### Finding the wanted maximum lasting d-shell moment among crystals of two elements

The task is to find, among 9 crystals of two elements, one whose maximum lasting d-shell moment is 2.853 μB, within 0.100 μB. I calculate candidates one by one with PBEsol+DMFT in w2dynamics. The structures come from an earlier relaxation with r2SCAN+rVV10, not with the method used here. The DMFT results are for the paramagnetic state at 600 K. The maximum instantaneous d-shell moment of each candidate is known from earlier calculations and appears in the table below.

\begin{tabular}{lr}
\hline
candidate & max. instantaneous moment of a d shell (μB) \\
\hline
MnTe2 (P6\_3mc) & 3.476 \\
VS2 (P6\_3/mmc) & 1.798 \\
NiSe2 (CdI2 type) & 1.083 \\
NiSe2 (Pa-3) & 1.080 \\
NiO2 (rutile) & 1.199 \\
CoCl2 (R-3m) & 2.898 \\
MoTe2 (CdI2 type) & 1.838 \\
NiO (rock salt) & 1.915 \\
TiTe2 (P6\_3mc) & 1.538 \\
\hline
\end{tabular}

I let earlier results for crystals of two elements guide the choice. In those, the maximum lasting d-shell moment is mostly larger where the maximum instantaneous d-shell moment is larger.

The first candidate is NiO, with a maximum lasting d-shell moment of 1.886 μB.

Too low, so I move to a larger maximum instantaneous d-shell moment. CoCl2 has 2.898 μB and comes out at 2.876 μB.

It falls within the tolerance, so this crystal is the one, found after two runs.